A target ionisation energy among films that contain aluminium

Among 11 films that contain aluminium, the task is to find a crystal whose ionisation energy is 5.5 eV to within 0.1 eV. The ionisation energy is calculated with r2SCAN+D3(BJ)-ATM, in the unnamed code, candidate by candidate.

The table sets out the band gap of every candidate, as known from earlier calculations.

<table>
<tr><th>candidate</th><th>crystal structure</th><th>film</th><th>band gap (eV)</th></tr>
<tr><td>TaAlO4(001)</td><td>C2/m</td><td>6.1 Å</td><td>4.88</td></tr>
<tr><td>AlGa3As2P2(010)</td><td>Cm</td><td>5.9 Å</td><td>0.62</td></tr>
<tr><td>LaAlO3(11-20)</td><td>R-3c</td><td>10.7 Å</td><td>4.26</td></tr>
<tr><td>AlInSbAs(11-20)</td><td>P3m1</td><td>19.7 Å</td><td>0.86</td></tr>
<tr><td>ScAlN2(110)</td><td>P4/mmm</td><td>19.3 Å</td><td>1.41</td></tr>
<tr><td>Al3InBAs5(11-20)</td><td>R3m</td><td>7.9 Å</td><td>1.23</td></tr>
<tr><td>Al2O3(100)</td><td>C2/m</td><td>5.8 Å</td><td>5.20</td></tr>
<tr><td>AlGaCu2O4(11-20)</td><td>P-3m1</td><td>7.4 Å</td><td>1.25</td></tr>
<tr><td>K2NaAlF6(110)</td><td>Fm-3m</td><td>8.6 Å</td><td>6.32</td></tr>
<tr><td>Al6As5P(10-10)</td><td>P31m</td><td>6.0 Å</td><td>1.41</td></tr>
<tr><td>AlCuSe2(110)</td><td>I-42d</td><td>10.0 Å</td><td>1.48</td></tr>
</table>

In films that contain aluminium, as earlier results show, a higher ionisation energy mostly accompanies a larger band gap. The search uses this as a guide. The first candidate is AlGaCu2O4(11-20), with an ionisation energy of 4.7 eV. The last result is too low, so a crystal with a larger band gap comes next: AlCuSe2(110), at 1.48 eV. It gives 5.5 eV. The result is close enough to the target, and the search among crystals stops here.